This section searches 11 point defects in crystals that contain molybdenum for a change in volume per atom of -0.95 % ± 0.10 %. Calculations use LDA in CP2K 2026.2, one candidate at a time. Earlier calculations give the following distance to the site's neighbours for each candidate.

```
candidate,crystal structure,defect,mean distance to neighbours (Å)
Mo4Te7S,P3m1,4.76% Cl,2.4417
MoTeSe,Pm,12.5% Sb,2.9190
MoS2,P6_3/mmc,6.25% P,2.3981
MoSnSe4,P-6m2,"Sb-doped, cell of 24 atoms",2.7502
TiMo3Te5Se3,P3m1,"As-doped, cell of 36 atoms",2.5159
Mo4Se3S5,P3m1,20% As,2.5748
MoTe2,P2_1/m,6.25% Bi,2.8108
Al10CoMo,R-3,2.5% Zn,2.7462
Mo4Te3SeS4,P3m1,8.33% Cl,2.4913
TiMoTe2Se2,P3m1,"Bi-doped, cell of 24 atoms",2.8637
Mo3Sb7,Im-3m,3.57% Sn,2.9362
```

For point defects in crystals that contain molybdenum, earlier results indicate that the change in volume per atom is mostly larger where the distance to the site's neighbours is larger. Candidates are selected accordingly.

1. For Al10CoMo with 2.5% Zn, the first candidate, the calculation gives -0.21 %.
2. Since the value is above the target, Mo4Se3S5 with 20% As is chosen for its smaller distance to the site's neighbours (2.5748 Å). Result: -0.47 %.
3. The value is too high. As-doped TiMo3Te5Se3, whose distance to the site's neighbours is smaller at 2.5159 Å, is calculated next and gives -0.23 %.
4. For As-doped TiMo3Te5Se3, the deviation from the target increased despite the trend in distance to the site's neighbours. The rule of thumb does not hold in every case. Since the value is above the target, MoS2 with 6.25% P is chosen for its smaller distance to the site's neighbours (2.3981 Å). Result: -1.00 %.

This crystal is the one that was looked for.